Goal: a net spin moment per atom of 0.17 μB, within 0.04 μB, among 8 crystals of space group R-3m. Method: PBE in VASP, applied to one candidate after another. Earlier calculations give the density of states near the Fermi level of each candidate. The table lists these values.

| candidate | DOS within 0.2 eV of the Fermi level (states/eV per atom) |
|---|---|
| Ti4CrN5 | 0.43 |
| Al3Co | 0.50 |
| MnAl2B6 | 0.34 |
| FeNi2Pt | 1.06 |
| PrY | 3.51 |
| Ni4Pt | 1.66 |
| MgCuO2 | 0.79 |
| Co2Ag3 | 0.93 |

The trend holds within crystals of space group R-3m. Earlier results link a higher density of states near the Fermi level to a larger net spin moment per atom in most cases. So the density of states near the Fermi level guides the choice. First candidate: PrY, with a net spin moment per atom of 1.32 μB. The result is too high. Co2Ag3 has a lower density of states near the Fermi level, namely 0.93 states/eV per atom. It comes out at 0.67 μB. The last result is too high. So the next candidate has a lower density of states near the Fermi level: Ti4CrN5, at 0.43 states/eV per atom. It gives 0.21 μB. This is the crystal we wanted. No further candidates are needed.